We look for the biaxial strain in the (0001) plane that gives GaP (R-3m) a maximum zone-centre phonon frequency without LO shift of 465.07 cm⁻¹, within 0.60 cm⁻¹, using PBEsol calculations in VASP. The available runs cover -1.5, -0.75, 0, +0.75 and +1.5 % and nothing in between.

Starting from 0 %, the calculation gives 458.80 cm⁻¹. This falls short of the target, but with only one result the direction is unclear. A second run at +0.75 % gives 455.99 cm⁻¹. Treating the change between the last two runs as linear, we expect the target near -1.67 %. The run at -1.5 %, the nearest available, gives 465.01 cm⁻¹. With the target reached within the tolerance, no further runs are needed. In total the search took three runs.